**Strain along [111] under uniaxial stress as a control parameter for the volume per atom of InSb (zinc blende)**

The aim was to identify the strain along [111] under uniaxial stress at which InSb (zinc blende) has a volume per atom of 34.61 Å³, within 0.03 Å³. To this end, PBEsol calculations were carried out with Quantum ESPRESSO. The available settings are restricted to -1.6, -0.8, 0, +0.8 and +1.6 %.

The first calculation, performed at -1.6 %, yielded 34.25 Å³. The value obtained so far was too low. Since stretching a crystal usually gives it more volume, the search moved to -0.8 %, which gave 34.40 Å³. Linear estimation from the last two runs gives approximately +0.32 %. The calculation was therefore performed at 0 %, the nearest setting available, and gave 34.53 Å³. A linear estimate based on the last two results places the target near +0.49 %. The closest available setting is +0.8 %, at which 34.67 Å³ was obtained. The target of 34.61 Å³ falls between the results obtained with 0 % and +0.8 %, which are neighbouring settings, yet neither result lies within the tolerance. The nearer value, 34.67 Å³, corresponds to +0.8 %. An estimate of approximately +0.46 % is obtained by linear interpolation.